We search 12 crystals of four elements for a Debye temperature of 190.65 K within 10.00 K, calculating each candidate separately with PBEsol in VASP 6.6.1.

Below, we list the mean atomic mass that is already known for each candidate.

| candidate | structure | mean atomic mass (u) |
|---|---|---|
| Y2ScGaN4 | R3m | 43.6 |
| Au2HgSiTe4 | I-42m | 141.6 |
| Nb4Fe3RuSb4 | P-43m | 93.9 |
| NaBiTeSe | R3m | 109.6 |
| Si2GeSnO8 | C2 | 31.3 |
| MnFeNiPd | P4mm | 69.0 |
| BaMo2PbO8 | I-4 | 55.4 |
| MgCd2C3N6 | C2/m | 30.8 |
| K3La2YTe6 | C2/m | 104.1 |
| BaAlSiH | P3m1 | 48.4 |
| NaSbTeSe | P2/m | 87.8 |
| BaTaNO2 | P4/mmm | 72.9 |

In earlier results, crystals of four elements whose mean atomic mass is higher mostly show a Debye temperature that is lower. The choice of candidates relies on this.

1. BaMo2PbO8 comes first and gives a Debye temperature of 263.41 K.
2. To bring the value down, the next candidate is MnFeNiPd, with a higher mean atomic mass of 69.0 u. It gives 415.38 K.
3. The rule of thumb fails for MnFeNiPd, whose result moves away from the target. Other factors besides the mean atomic mass matter. To bring the value down, the next candidate is Au2HgSiTe4, with a higher mean atomic mass of 141.6 u. It gives 153.26 K.
4. Too low, so we choose K3La2YTe6, whose mean atomic mass is lower at 104.1 u. Its result is 184.20 K.

This crystal reaches the target of 190.65 K within the tolerance, and the search stops.